The strain along [110] under uniaxial stress at which the density of LaAlO3 (cubic perovskite) reaches 6.461 g/cm³, within 0.008 g/cm³, was sought by calculations at the PET-OMAD-S level with UPET. Only the settings -2, -1, 0, +1 and +2 % can be used for the runs.

The starting point was 0 %, for which 6.503 g/cm³ was found. A value that is too high has been obtained up to this point. Since stretching a crystal usually lowers its density, the setting +1 % is selected next, and the result is 6.462 g/cm³. This lies within the tolerance, and the search is ended.